Using LDA in SIESTA, we look for the pressure at which the density of YSn3 (Fm-3m) equals 7.26 g/cm³ to within 0.02 g/cm³. Keep in mind that calculations can be run only at 0, 1, 2 and 3 GPa, so the answer has to be one of these settings.

The first run, at 1 GPa, gives 7.14 g/cm³. The result so far is too low, and pressure raises the density. On that basis the search continues with 2 GPa, which returns 7.25 g/cm³. Since this is within the tolerance, we stop here.